# Mg2ZnCdO4 (Amm2): setting the in-plane stress by biaxial strain in the (001) plane

Using VASP with PBEsol, runs for Mg2ZnCdO4 (Amm2) at different values of biaxial strain in the (001) plane are made until the in-plane stress comes within 0.400 GPa of -4.187 GPa. Only -2.4, -1.2, +1.2 and +2.4 % are available as settings for the runs.

Starting point +1.2 % yields 2.033 GPa. Current result is too high, and more stretching needs more tensile stress. That points to -1.2 %, which comes out at -2.154 GPa. Drawing a straight line through the two latest results puts the target at about -2.4 %, so -2.4 % is used as the nearest available setting. Result: -4.451 GPa. This meets the tolerance. Search finished.

Below is the full list of runs, kept in the order in which they were done.

```
strain (%)  in-plane stress (GPa)
1.2                         2.033
-1.2                       -2.154
-2.4                       -4.451
```